Find the share of Ni replaced by Cu for which the lattice parameter c of In2NiAgAu (P3m1) is 5.512 Å, to within 0.004 Å. The lattice parameter c comes from r2SCAN calculations in GPAW 26.7.0. The available settings are 0, 33.3, 66.7 and 100 %. There are no runs at any other setting.

The first run is at 100 % and gives 5.582 Å. We started at one end of the settings and landed too high. So the search continues on the only side left, with 66.7 %, giving 5.539 Å. On a straight line through the last two results, the target sits at about 46 %. At 33.3 %, the nearest setting, we get 5.513 Å. That meets the target of 5.512 Å within the tolerance, which ends the search.